Finding a crystal with a chosen minimum optical phonon frequency among crystals of the NiAs type

Our question: which of 12 crystals of the NiAs type has a minimum optical phonon frequency of 65 cm⁻¹, within 3 cm⁻¹? We calculate the minimum optical phonon frequency for one candidate at a time, with PBE in the unnamed code. The table below lists the mean atomic mass of each candidate. These values are already known.

\begin{tabular}{lr}
\hline
candidate & mean atomic mass (u) \\
\hline
TaN & 97.5 \\
CoTe & 93.3 \\
InSn & 116.8 \\
NiSb & 90.2 \\
NbN & 53.5 \\
PtBi & 202.0 \\
MnSb & 88.3 \\
CoSn & 88.8 \\
TiCu & 55.7 \\
TaSb & 151.4 \\
AlSn & 72.8 \\
GaSn & 94.2 \\
\hline
\end{tabular}

We can use a trend seen in crystals of the NiAs type. Those with a higher mean atomic mass mostly have a lower minimum optical phonon frequency.

The first candidate is MnSb. Its minimum optical phonon frequency comes out at 114 cm⁻¹. Too high, so the next pick has a higher mean atomic mass. That is InSn, at 116.8 u, and it comes out at 66 cm⁻¹. That is our crystal. In total we made two runs.